Problem: which of 13 crystals of three elements has a maximum zone-centre phonon frequency without LO shift of 371.5 cm⁻¹, to within 30.0 cm⁻¹? We calculate the maximum zone-centre phonon frequency without LO shift with PET-OMAD-S+D3(BJ) in UPET 0.3.1, one candidate at a time. The mean nearest-neighbour distance of every candidate is already known from previous calculations. The values are collected here:

<table>
<tr><th>candidate</th><th>mean nearest-neighbour distance (Å)</th></tr>
<tr><td>AlGa2As3 (P3m1)</td><td>2.43</td></tr>
<tr><td>TaSbO5 (I4mm)</td><td>1.90</td></tr>
<tr><td>Al2SeS (P-3m1)</td><td>2.37</td></tr>
<tr><td>YAl4N5 (I4/m)</td><td>1.97</td></tr>
<tr><td>GaIn2Sb3 (Imm2)</td><td>2.68</td></tr>
<tr><td>MgSiN2 (I-42d)</td><td>1.83</td></tr>
<tr><td>ZnSiN2 (P3m1)</td><td>1.77</td></tr>
<tr><td>MgZn5Te6 (Pmm2)</td><td>2.61</td></tr>
<tr><td>Cd2BrCl3 (P-6m2)</td><td>2.53</td></tr>
<tr><td>WMoSe4 (P-6m2)</td><td>2.51</td></tr>
<tr><td>ZrSiTe (P4/nmm)</td><td>2.75</td></tr>
<tr><td>MoSeS (P-6m2)</td><td>2.44</td></tr>
<tr><td>Sc5AlN6 (P-6m2)</td><td>2.09</td></tr>
</table>

Previous results for crystals of three elements indicate that the maximum zone-centre phonon frequency without LO shift is mostly lower when the mean nearest-neighbour distance is larger. That helps us choose among the candidates.

We start with MgZn5Te6 and obtain 284.6 cm⁻¹. As the value falls short of the target, the next candidate is chosen with a smaller mean nearest-neighbour distance. This is WMoSe4 (2.51 Å), which yields 357.8 cm⁻¹. This crystal matches the target of 371.5 cm⁻¹, and the search ends after two runs.